Problem: find the pressure for which the density of B2SbAs (P-4m2) is 6.02 g/cm³, within 0.03 g/cm³. Method: calculations with PBEsol, carried out in Quantum ESPRESSO. Keep in mind that the crystal can be computed at 0, 4, 8 and 12 GPa only.

The first run, at 0 GPa, gives 5.78 g/cm³. The value so far is too low. Since pressure raises the density, the next setting to try is 8 GPa, which gives 6.13 g/cm³. From a straight line through the two latest points, the target should be near 5.5 GPa. At 4 GPa, the nearest possible setting, we get 5.96 g/cm³. The settings 4 GPa and 8 GPa are neighbours, and the target of 6.02 g/cm³ lies between their results, but neither result is within the tolerance. The closer of the two is 4 GPa, with 5.96 g/cm³. A straight line between the two results reaches the target at about 5.4 GPa.

The table below lists every run described above, in the order in which it was made.

| pressure (GPa) | density (g/cm³) |
|---|---|
| 0 | 5.78 |
| 8 | 6.13 |
| 4 | 5.96 |